**Looking through crystals that contain magnesium for the right band gap**

In this example we search 12 crystals that contain magnesium for one with a band gap of 0.43 eV, within 0.09 eV. Each candidate's band gap is calculated in turn with PBE in SIESTA. Before we begin, it helps to look at the formation energy of each candidate, known from earlier calculations.

\begin{tabular}{lrr}
\hline
candidate & structure & formation energy (eV/atom) \\
\hline
Mg3CdSi2Ge2N8 & P1 & -0.8396 \\
Li2MgC2O6 & R-3 & -1.9698 \\
MgHfOs2C4 & P4mm & 0.3816 \\
MgTa2SnO8 & Amm2 & -2.3028 \\
Mg6SiO8 & P6\_3mc & -2.1951 \\
Mg3GaC & Pm-3m & 0.1098 \\
MgSnTe2 & R-3m & -0.5518 \\
Y2MgTiS6 & P-6m2 & -1.6422 \\
MgCdO2 & R-3m & -1.9037 \\
MgZnGe2O4 & Cmmm & -1.3036 \\
Mg2ZnCdO4 & P4/mmm & -1.9263 \\
MgZnSn2O6 & Cm & -1.7306 \\
\hline
\end{tabular}

We can use earlier results for crystals that contain magnesium here: those with a higher formation energy mostly have a smaller band gap, so this guides the choice.

We start with MgZnGe2O4, whose band gap comes out as 0.00 eV.

We are below the target, so we go to Y2MgTiS6, whose formation energy is lower at −1.6422 eV/atom. This gives 0.00 eV.

The result is below the target, so the next candidate should have a lower formation energy. We choose Mg2ZnCdO4, with −1.9263 eV/atom, and get 0.22 eV.

Using a linear estimate from the last two results, the target should lie at a formation energy of about −2.1975 eV/atom. The nearest candidate left is Mg6SiO8, at −2.1951 eV/atom, which gives 0.44 eV.

The result is near enough to 0.43 eV, and this crystal is the one we wanted.